Finding the biaxial strain in the (001) plane for a target density in Fe4Co2NiPt (C2/m)

This search concerns Fe4Co2NiPt (C2/m) and its density. The target is 10.577 g/cm³, with a tolerance of 0.030 g/cm³. The setting to vary is the biaxial strain in the (001) plane, and the runs use EAM in LAMMPS. Runs can be carried out at -2, -1, 0, +1 and +2 % and at no other settings.

We begin with a run at 0 %. This gives 10.718 g/cm³. The current value is too high. From physics, stretching a crystal usually lowers its density. The search therefore moves to +1 %. This run gives 10.579 g/cm³. This is within the tolerance of the target. The search stops here.